Calculations with PBEsol in Quantum ESPRESSO are used to locate the biaxial strain in the (001) plane at which YSc5N6 (Pmmm) has a mean nearest-neighbour distance of 2.217 Å, within 0.002 Å. Calculations are available only at -3, -2, -1 and 0 %.

A first calculation at 0 % yields 2.238 Å. It is known that stretching a crystal usually moves its atoms apart. Given a result that is too high, the search continued with −2 %, which gave 2.218 Å. The result is close enough to 2.217 Å to lie within the tolerance, so the search stops here.